# Ti2GePbO6 (P4/mmm) with the pressure varied to match a required density

Using PBEsol in VASP, we searched for the pressure at which the density of Ti2GePbO6 (P4/mmm) equalled 7.29 g/cm³ within 0.03 g/cm³. Only 0, 5, 10 and 20 GPa were open to calculation, so the answer had to be chosen from among these values.

The first run, at 0 GPa, gave 6.70 g/cm³. The result so far was too low. Since pressure raises the density, the next run used 10 GPa, which gave 7.02 g/cm³. The linear estimate from the last two runs was about 18.4 GPa. The closest setting available was 20 GPa, and it gave 7.30 g/cm³. The value was within the tolerance of the target, which ended the search.